Search among crystals that contain hafnium by density of states near the Fermi level

Which of 14 crystals that contain hafnium has a density of states near the Fermi level of 0.938 states/eV per atom, within 0.030 states/eV per atom? The density of states near the Fermi level is calculated for one candidate at a time with PBEsol in VASP 6.6.1. The table below lists the mean nearest-neighbour distance of each candidate, taken from earlier calculations.

```
candidate      structure  mean nearest-neighbour distance (Å)
Ca2Mg2ScHfGe4       Amm2                               2.7132
Hf2Ti2CrN5          I4mm                               2.0919
LuZrHf2             Pmm2                               3.1308
Hf2NiIr           P4/mmm                               2.7411
Zr3HfSi4              Pm                               2.5833
HfNbW2Mo2           Imm2                               2.7805
ZrHfN2               R3m                               2.1024
Zr2HfTiN4           Pmm2                               2.1996
ZrHfZn              I4mm                               2.8723
SrCaHfRuO6           I-4                               2.0884
Zr2Hf2C3N           R-3m                               2.2786
HfNiSi2           Pmn2_1                               2.4384
HfCl2           fluorite                               2.6524
MgHfCu2S4          P-3m1                               2.2074
```

Among crystals that contain hafnium, a larger mean nearest-neighbour distance has mostly gone with a higher density of states near the Fermi level in earlier results, and the search uses this as a guide.

Starting with Hf2NiIr, the calculation gives 0.813 states/eV per atom.

With the value below the target, ZrHfZn is tried next for its larger mean nearest-neighbour distance of 2.8723 Å. The result is 0.928 states/eV per atom.

That is close enough to 0.938 states/eV per atom, so the search stops after two runs.